To identify, among 11 films that contain nitrogen, a crystal with an ionisation energy of 7.2 eV to within 0.1 eV, HSE06 calculations in the unnamed plane-wave code are carried out for one candidate after another. Previous calculations provide the band gap for all of the candidates. These values are given below.

| candidate | crystal structure | film | band gap (eV) |
|---|---|---|---|
| HC2N3(110) | Cmc2_1 | 3.9 Å | 4.01 |
| CdSiN2(010) | Pna2_1 | 16.7 Å | 2.68 |
| ZrZnN2(11-20) | P3m1 | 6.5 Å | 3.25 |
| Mg2SbN3(110) | Cmc2_1 | 5.1 Å | 1.93 |
| MgCN2(11-20) | P6_3/mmc | 4.9 Å | 3.91 |
| Hf2CN4(10-11) | P-3m1 | 5.7 Å | 3.94 |
| La2SeNF(110) | C2/m | 11.4 Å | 2.96 |
| Ba2ZnAsN(010) | P2_1/m | 8.3 Å | 1.34 |
| GeN2(001) | Pa-3 | 9.4 Å | 2.37 |
| ZnAlNO(100) | Pca2_1 | 11.0 Å | 3.01 |
| MgZn2N2(10-11) | P-3m1 | 5.1 Å | 1.15 |

Which candidate to try is decided with reference to films that contain nitrogen, for which earlier work shows that a larger band gap is mostly accompanied by a higher ionisation energy. The first candidate is Mg2SbN3(110), whose ionisation energy comes out at 5.8 eV. To raise the result, a candidate with a larger band gap is needed, and ZrZnN2(11-20) (3.25 eV) is calculated next, giving 4.9 eV. The result for ZrZnN2(11-20) has moved away from the target, contrary to the rule of thumb, so the band gap is evidently not all that matters. The search continues nonetheless. The next candidate, HC2N3(110), has a larger band gap, namely 4.01 eV, since the last result was too low. Its value is 7.2 eV. This is the crystal that was looked for, and no further candidates need be examined.